The question here is which share of Ga replaced by Sn gives Ga2AsP (Cm) a lattice parameter a of 13.0781 Å, within 0.0100 Å, and we settled it with PET-OMAD-S calculations in UPET 0.3.1. Calculations are available only at 0, 5.56, 8.33 and 16.67 %, so the answer is limited to these settings.

The search began at 16.67 %, where the value is 13.2537 Å. With the first run at an extreme setting giving too high a value, there was only one way to go, and 5.56 % was run next, giving 13.0770 Å. The result falls within the tolerance, so no further runs are needed. In total the search took two runs.